The strain along [010] under uniaxial stress at which the mean nearest-neighbour distance of FeTe2 (Pnnm) reaches 2.5389 Å, within 0.0020 Å, is sought. It is determined by calculations with PET-OMat-S in UPET 0.3.1. Only the settings -3, -2, -1 and 0 % can be used for runs.

At 0 %, a value of 2.5529 Å is obtained. Because stretching a crystal usually moves its atoms apart, a value that is too high indicates on which side the search should continue. Accordingly, -2 % is tried next, and 2.5232 Å is obtained.

The last two runs, joined by a straight line, put the target at roughly -0.9 %. The run is made at -1 %, the nearest available setting, and gives 2.5382 Å. With this result inside the tolerance, the search is complete after three runs.